## Choosing among films that contain sulfur by their ionisation energies

Which of 11 films that contain sulfur has an ionisation energy of 5.896 eV, within 0.070 eV? The ionisation energy is calculated with LDA in SIESTA 5.4.2, one candidate at a time. All crystal structures had first been relaxed with PBEsol, and the calculations start from these. The band gap of the candidates, from earlier calculations, is as follows.

```json
[
  {"candidate": "Ga2SeS(100)", "crystal structure": "Pmn2_1", "film": "3.7 Å", "band gap (eV)": 1.1},
  {"candidate": "Ge3TeSeS(010)", "crystal structure": "Cm", "film": "7.9 Å", "band gap (eV)": 0.8},
  {"candidate": "Zr3S2O4(100)", "crystal structure": "–", "film": "8 Å, S at the surface", "band gap (eV)": 1.2},
  {"candidate": "Li2ScBiS4(010)", "crystal structure": "C2/m", "film": "3.8 Å", "band gap (eV)": 2.7},
  {"candidate": "Sn5Se4S(11-20)", "crystal structure": "R-3m", "film": "8.4 Å", "band gap (eV)": 0.7},
  {"candidate": "Pb2SeS(110)", "crystal structure": "P4/mmm", "film": "9.0 Å", "band gap (eV)": 0.6},
  {"candidate": "Zn3SeS2(11-20)", "crystal structure": "R3m", "film": "3.9 Å", "band gap (eV)": 3.4},
  {"candidate": "Mg2TeS(11-20)", "crystal structure": "P3m1", "film": "8.6 Å", "band gap (eV)": 2.6},
  {"candidate": "Si7S2O12(0001)", "crystal structure": "–", "film": "13 Å, S at the surface", "band gap (eV)": 2.8},
  {"candidate": "Zn2Cd3Se2S3(11-20)", "crystal structure": "R3m", "film": "6.1 Å", "band gap (eV)": 2.0},
  {"candidate": "PtTeS(11-20)", "crystal structure": "P3m1", "film": "3.8 Å", "band gap (eV)": 0.7}
]
```

In films that contain sulfur, as earlier results show, the ionisation energy is mostly higher where the band gap is larger. This points to which candidate to take.

The first candidate is Zn3SeS2(11-20), with an ionisation energy of 6.249 eV. The value exceeds the target, which points to a crystal with a smaller band gap. Si7S2O12(0001) has 2.8 eV, and its calculation gives 7.130 eV. Contrary to expectation, the result for Si7S2O12(0001) lies further from the target. The band gap is only a rough guide, and we continue. To bring the value down, we pick a crystal whose band gap is smaller: Ga2SeS(100), at 1.1 eV. The result is 5.874 eV. This crystal meets the target of 5.896 eV within the tolerance, so it is the one we wanted.